# Setting the minimum direct gap of AlInSbP (Pmm2) through the strain along [001] under uniaxial stress

The task is to find the strain along [001] under uniaxial stress at which AlInSbP (Pmm2) has a minimum direct gap of 0.21 eV, within 0.01 eV, using PBEsol in GPAW 26.7.0. Calculations are available only at the following settings: -1.2, 0, +1.2 and +2.4 %.

At 0 %, the first run yields 0.31 eV.

Since the value is too high and its trend unknown, a second run is made at +1.2 %. It yields 0.26 eV.

A straight line through the last two runs reaches the target at about +2.4 %. The nearest available setting, +2.4 %, gives 0.21 eV.

The target of 0.21 eV is thus met within the tolerance, and the search stops here.